Screening of crystals that contain indium for a specified minimum direct gap

We sought to identify which of 16 crystals that contain indium has a minimum direct gap of 0.51 eV, to within 0.03 eV, by calculating the minimum direct gap of one candidate at a time with RPBE+D3 in GPAW. For reference, the previously calculated volume per atom of each candidate is given in the table.

| candidate | structure | volume per atom (Å³) |
|---|---|---|
| GaInP2 | P-4m2 | 23.5 |
| InP | zinc blende | 26.1 |
| InSe | R3m | 30.2 |
| InSe | P-6m2 | 30.3 |
| GaInTeSe | R3m | 30.7 |
| NaSrIn3P4 | P-43m | 28.1 |
| GaInSe2 | P6_3mc | 27.8 |
| GaIn2N3 | P-3m1 | 11.8 |
| InP | R-3m | 26.2 |
| In2SeS | P-3m1 | 28.7 |
| AlGaInP3 | Cm | 22.4 |
| GaInS2 | P6_3mc | 24.6 |
| InTe | R3m | 36.6 |
| InP | wurtzite | 26.1 |
| GaInTe2 | P6_3mc | 34.0 |
| GaInP2 | R3m | 23.5 |

Among crystals that contain indium, earlier results show that a larger volume per atom generally goes with a smaller minimum direct gap. This trend guided the choice of candidates.

GaInP2 (R3m) was calculated first, with a minimum direct gap of 0.69 eV. The result lies above the target. The next candidate, InP (R-3m), has a larger volume per atom (26.2 Å³) and gave 0.68 eV. With the result above the target, the search moved to In2SeS, whose volume per atom is larger at 28.7 Å³, and obtained 0.52 eV. This crystal thus satisfies the target of 0.51 eV and concludes the search.